Tuning the density of CsO (Immm) by pressure

The aim is to determine at which pressure the density of CsO (Immm) reaches 4.469 g/cm³, within 0.030 g/cm³. This is addressed with calculations at the PBE level in GPAW. Calculations are available only at 0, 1, 2 and 4 GPa.

At 2 GPa, the starting point, the calculation gives 4.851 g/cm³. Pressure raises the density, as is known. As the value so far is too high, the search continues with 1 GPa, which produces 4.681 g/cm³. A straight line through the two most recent results suggests the target near -0.2 GPa. The closest available setting is at 0 GPa, and there the value is 4.476 g/cm³. The value is thus close enough to the target of 4.469 g/cm³, and the search concludes.

For reference, all runs are collected in the table below in chronological order.

| pressure (GPa) | density (g/cm³) |
|---|---|
| 2 | 4.851 |
| 1 | 4.681 |
| 0 | 4.476 |